Tuning the mean nearest-neighbour distance of FeF3 (ReO3 type) by biaxial strain in the (001) plane

The target is a mean nearest-neighbour distance of 1.931 Å for FeF3 (ReO3 type), with a tolerance of 0.001 Å. We vary the biaxial strain in the (001) plane and compute each setting with PBEsol in Quantum ESPRESSO. Runs are possible only at -0.8, 0, +0.8 and +1.6 %, and the search therefore stays within this set.

The first run, at +0.8 %, gives 1.936 Å. So far the value is too high. We know that stretching a crystal usually moves its atoms apart. The next run therefore uses -0.8 % and returns 1.920 Å.

From a linear estimate through the last two points, the target lies at about +0.30 %. At the nearest setting, 0 %, we find 1.931 Å. The result meets the target of 1.931 Å within the tolerance, so the search stops here.